Search among point defects in crystals that contain germanium for a given maximum gap near the Fermi level

Sought: a crystal, out of 11 point defects in crystals that contain germanium, whose maximum gap near the Fermi level is within 0.10 eV of 1.89 eV. Method: PBEsol. Program: Quantum ESPRESSO. One candidate per run.

The change in volume per atom of each candidate, known from earlier calculations, is listed below.

| candidate | crystal structure | defect | change in volume (%) |
|---|---|---|---|
| Si2GeO6 | C2 | 12.5% B | −3.196 |
| Si2GeN4 | Pm | 4.17% C | 0.749 |
| Si3GeO8 | P2/m | Al-doped, cell of 48 atoms | 0.911 |
| GeSn3O8 | Pmmm | Bi-doped, cell of 24 atoms | 3.482 |
| SiGeO4 | P2_1/c | Sb-doped, cell of 36 atoms | 5.647 |
| SiGe5N8 | I-4 | 12.5% S | 9.462 |
| TiSi2GeO8 | Immm | N-doped, cell of 36 atoms | 0.660 |
| HfGe2SnO8 | I-4 | 6.25% F | 3.255 |
| HfGeO4 | Cmmm | B-doped, −0.8% biaxial strain in the (010) plane, cell of 24 atoms | 1.605 |
| HfTi2GeO8 | P3 | 4.17% N | 0.697 |
| Si3Ge3N8 | Imm2 | In-doped, cell of 28 atoms | 4.607 |

Earlier results for point defects in crystals that contain germanium show that those with a larger change in volume per atom mostly have a smaller maximum gap near the Fermi level. This guides the choice of candidates. First, Si2GeO6 with 12.5% B is calculated, giving 4.33 eV. The value is above the target. The next candidate, HfGe2SnO8 with 6.25% F, has a larger change in volume per atom (3.255 %) and gives 1.91 eV. This meets the target within the tolerance, and the search among the crystals ends here.